### Looking among crystals of space group Cm for one with the wanted lattice parameter b

The question here is which of 13 crystals of space group Cm has a lattice parameter b of 3.8437 Å, within 0.0300 Å. The lattice parameter b is calculated with Tersoff in LAMMPS 22 Jul 2025, one candidate at a time. Here are the candidates with their mean atomic masses, which are known in advance:

| candidate | mean atomic mass (u) |
|---|---|
| Si3C2 | 22 |
| Si3Ge | 39 |
| Si11Ge | 32 |
| Si5Ge3 | 45 |
| Si5Ge | 36 |
| SiGe3 | 61 |
| SiGe7 | 67 |
| Si9C | 26 |
| Si7Ge3 | 41 |
| Si7Ge5 | 47 |
| SiC3 | 16 |
| Si3Ge13 | 64 |
| Si13Ge3 | 36 |

In earlier results for crystals of space group Cm, the ones with a higher mean atomic mass were mostly also the ones with a larger lattice parameter b, and that guided the order of the search.

First came Si3Ge13. Its lattice parameter b came out at 3.9696 Å. The value is too high, so the next choice was SiGe3, whose mean atomic mass is lower at 61 u. It came out at 3.9598 Å. That is too high, so the next candidate has a lower mean atomic mass: Si7Ge5, with 47 u. It gave 3.9062 Å. Drawing a straight line through the last two results, the target should lie near a mean atomic mass of 31 u. The closest remaining candidate is Si11Ge (32 u), which gave 3.8549 Å. Since that is close enough to 3.8437 Å, this crystal is the one the search was meant to find, and the search ends after four runs.